For BaSnO3 (cubic perovskite), the strain along [111] under uniaxial stress is sought at which the maximum zone-centre phonon frequency without LO shift comes to 609.6 cm⁻¹, with a tolerance of 0.7 cm⁻¹. Each run uses PBEsol as implemented in Quantum ESPRESSO. The available runs are restricted to the settings -1, -0.5, 0, +0.5 and +1 %.

At +1 %, the first run yields 607.0 cm⁻¹. Because the initial run was made at the extreme setting and its value was too low, the search could continue in one direction only. At 0 % the value is 611.2 cm⁻¹. From the last two runs, a linear estimate puts the target at approximately +0.38 %. The next run is therefore at +0.5 %, the nearest setting available, and gives 609.2 cm⁻¹. The value is within the tolerance of the target, so the search stops here, after three runs in total.